Searching crystals that contain germanium for a wanted minimum direct gap

The task is to pick, from 10 crystals that contain germanium, one with a minimum direct gap of 1.53 eV, allowing 0.20 eV either way. The minimum direct gap of each candidate is calculated with r2SCAN+rVV10 in VASP, one at a time.

The table below gives the known mean atomic mass of each candidate.

| candidate | mean atomic mass (u) |
|---|---|
| TiPdGe (half-Heusler) | 75.64 |
| Si2GeO6 (C2) | 24.98 |
| ScGe2SbTe5 (P3m1) | 105.55 |
| LiTlGeF6 (F-43m) | 44.22 |
| Ge3SnO8 (Cmmm) | 38.72 |
| Ge2Sb4Te7Se (Pm) | 114.61 |
| Si11Ge (C2) | 31.80 |
| GeBi3SbSe7 (P3m1) | 114.51 |
| Ge4TeSe3 (Pm) | 81.88 |
| Ge3PbSe4 (Pm) | 92.62 |

Our choice was guided by earlier results for crystals that contain germanium, which show that those with a higher mean atomic mass mostly have a smaller minimum direct gap.

1. The first candidate is Ge3PbSe4, and its minimum direct gap comes out as 1.11 eV.
2. That lies below the target, so we move to Ge4TeSe3, which has a lower mean atomic mass of 81.88 u. The calculation gives 0.99 eV.
3. The result for Ge4TeSe3 moved away from the target, against the rule of thumb. So the mean atomic mass is not all that counts, and we continue the search. Since we are below the target, we look for a lower mean atomic mass. For TiPdGe it is 75.64 u, and the result is 1.61 eV.

So this is the crystal that was sought, and the search ends at this point.